The question is at which strain along [100] under uniaxial stress the minimum direct gap of GaInO3 (Cmc2_1) reaches 1.543 eV, within 0.006 eV. Calculations with LDA in CP2K 2026.2 are used to answer it. Before these calculations, all structures had been relaxed with r2SCAN+D3(BJ). Runs can be carried out at -1.5, -0.75, 0, +0.75 and +1.5 %, and at no other setting.

The search begins at -1.5 %, which yields 1.604 eV. The first run used an extreme setting, and its value was too high. Only settings on one side therefore remain. The next run uses -0.75 %. It gives 1.575 eV.

A straight line through the last two runs reaches the target at about +0.08 %. The nearest available setting is 0 %, which gives 1.545 eV. The target of 1.543 eV is thus met within the tolerance. The search ends after three runs.